Finding the share of N replaced by C that gives TaNbN2 (Pmm2) a chosen lattice parameter b

The question here is which share of N replaced by C brings the lattice parameter b of TaNbN2 (Pmm2) to 2.931 Å, with a tolerance of 0.001 Å. The runs were done with PBEsol in VASP. Keep in mind that runs can be done only at 0, 6.25, 12.5 and 25 %.

At 6.25 %, the first result is 2.935 Å. The result lies too high. A single run shows no direction, so we add one at 12.5 %, giving 2.941 Å. A straight line through the last two runs reaches the target at about 2.1 %. The nearest available setting is 0 %, which gives 2.931 Å. At 0 %, the result of 2.931 Å meets the target of 2.931 Å, after three runs.

The runs described above are listed here in the sequence in which they were done.

| share replaced (%) | b (Å) |
|---|---|
| 6.25 | 2.935 |
| 12.5 | 2.941 |
| 0 | 2.931 |